## On the pressure needed for a given mean nearest-neighbour distance in AlNi2Cu4Pt (R-3m)

Which pressure gives AlNi2Cu4Pt (R-3m) a mean nearest-neighbour distance of 2.49 Å, within 0.01 Å, is determined here by calculations with MACE-MPA-0 in MACE. Runs could be performed at 0, 3, 6 and 12 GPa and at no other settings.

To begin with, a run at 6 GPa gives 2.45 Å. The value so far was too low. Since pressure usually brings the atoms closer together, the next run moved to 3 GPa, which gave 2.47 Å. A straight line through the last two runs reaches the target at about 0.0 GPa. The nearest available setting is 0 GPa, which gives 2.49 Å. The result falls within the tolerance, which concluded the search.